Among 8 crystals that contain palladium, one with a mean nearest-neighbour distance of 2.568 Å, within 0.003 Å, was sought. Candidates were calculated one after another with EAM, using LAMMPS.

Each candidate's mean atomic mass had been known before the search and is given here.

| candidate | structure | mean atomic mass (u) |
|---|---|---|
| CuPd | P-3m1 | 85.0 |
| FeNi3Pd2 | P4mm | 74.1 |
| FeCoPd2 | Heusler | 81.9 |
| Fe2Ni9Pd | Cmmm | 62.2 |
| FeCo2Ni2Pd3 | Pm | 76.3 |
| NiPd | P4/nmm | 82.6 |
| Fe2CoNi4Pd | C2/m | 64.0 |
| PdPt | C2/m | 150.8 |

In earlier results for crystals that contain palladium, those with a higher mean atomic mass tended to have a larger mean nearest-neighbour distance. Candidates were chosen with this in mind.

1. First, FeCoPd2 was taken, giving a mean nearest-neighbour distance of 2.572 Å.
2. A candidate with a lower mean atomic mass was needed because the result was too high. FeCo2Ni2Pd3, with 76.3 u, gave 2.569 Å.

As this crystal met the target of 2.568 Å, it was taken as the result of the search.